At which biaxial strain in the (001) plane does the minimum optical phonon frequency of GaN (zinc blende) reach 510 cm⁻¹, within 2 cm⁻¹? This is answered by calculations with PBEsol in the unnamed plane-wave code. Only the settings -2.4, -1.2, +1.2 and +2.4 % can be computed.

Starting at -2.4 %, the calculation gives 548 cm⁻¹.

An extreme setting was used first, and the value it produced is above the target. Because no setting lies further out, the search proceeds inward to +1.2 %, which gives 523 cm⁻¹.

A straight line through the last two points puts the target near +3.1 %. We run at +2.4 %, the nearest available setting, and obtain 510 cm⁻¹.

This is within the tolerance, so the search ends.